Calculations with PET-OMAD-S in UPET are used to find, among 11 crystals of space group P6_3mc that contain carbon, one with a mean nearest-neighbour distance of 2.02 Å within 0.01 Å. Each calculation treats a single candidate. Known values of the mean atomic mass for the candidates are as follows.

| candidate | mean atomic mass (u) |
|---|---|
| Ti2AlMoC2 | 40.45 |
| NbC | 52.46 |
| NbInC2 | 57.94 |
| TiSiC2 | 24.99 |
| NbAlWC | 78.93 |
| TiNbAlC | 44.94 |
| TiAlWC | 67.67 |
| GeSiC2 | 31.18 |
| TaGaC2 | 68.67 |
| NbAlC2 | 35.98 |
| GeSn3C2 | 75.46 |

For crystals of space group P6_3mc that contain carbon, previous calculations indicate that the mean nearest-neighbour distance is mostly larger where the mean atomic mass is higher. The candidates are selected on this basis. The first candidate is TiSiC2, whose mean nearest-neighbour distance comes out as 1.92 Å. The value lies below the target. Choosing a higher mean atomic mass, the next candidate is NbAlC2 at 35.98 u, giving 2.02 Å. This is the crystal that was looked for, and the search stops here.